## Finding a crystal with a chosen minimum direct gap among crystals of space group R3m

Aim: a crystal among 10 crystals of space group R3m with a minimum direct gap of 1.5 eV, within 0.1 eV. Method: PBE+D3(BJ) in VASP, one candidate at a time.

The table below lists the volume per atom of each candidate, taken from earlier calculations.

```
candidate   volume per atom (Å³)
As4Te3S3                   23.18
LiYH2F2                    12.24
Zr2BrN2Cl                  17.87
ScBiTe2S                   27.46
LiLaH2F2                   11.99
LuAgH2F2                   14.05
Y4Te3S3                    27.79
LiBiNF                     14.42
LiScH2F2                   10.37
InSb3Se3S3                 24.57
```

Among crystals of space group R3m, a larger volume per atom has mostly gone with a smaller minimum direct gap in earlier results. I let this guide my choice.

Run 1: LiLaH2F2, with a minimum direct gap of 2.7 eV.

Since the result exceeds the target, I choose Zr2BrN2Cl, with a larger volume per atom of 17.87 Å³. It yields 2.1 eV.

Linear estimate from the last two results: the target at a volume per atom near 23.75 Å³. The closest remaining candidate is As4Te3S3, with 23.18 Å³, and it yields 0.3 eV.

Outcome: no crystal found. The window for the volume per atom set by the results and the search rule runs from 17.87 Å³ to 23.18 Å³, and I have no untried candidate inside it. Closest result: Zr2BrN2Cl, 2.1 eV.